This section identifies which of 12 crystals that contain bromine has a minimum direct gap of 5.1 eV, within 0.2 eV. The minimum direct gap is calculated for one candidate at a time with r2SCAN in the unnamed code.

Each candidate's formation energy has been determined in earlier calculations. The values are as follows.

```
candidate	formation energy (eV/atom)
Cs2Sn2Br3Cl3 (Pmm2)	-1.550
Th2BrN2Cl (P2_1/m)	-2.367
Au4Br3N3 (C2)	0.847
NbGaBr6 (R-3)	-1.023
Cd2BrCl3 (P-6m2)	-1.132
HgPbAsBr (R3m)	-0.268
Ca5Br8Cl2 (P4/n)	-2.455
Cs2SnI5Br (I4mm)	-1.288
Na5BrCl4 (I4/mmm)	-2.050
Rb2IBrO6 (R3m)	-0.876
Cs2AlCuBr6 (Fm-3m)	-1.484
Cs2Pb2Br3Cl3 (Pmm2)	-1.679
```

Among crystals that contain bromine, a higher formation energy has in earlier results mostly gone together with a smaller minimum direct gap, and the selection follows this relation. For the first candidate, Cs2SnI5Br, the calculation gives 0.6 eV. This is too low, so a crystal with a lower formation energy is taken next: Ca5Br8Cl2, whose formation energy is -2.455 eV/atom. It gives 5.0 eV. This meets the target: Ca5Br8Cl2 gives 5.0 eV. The search took two runs.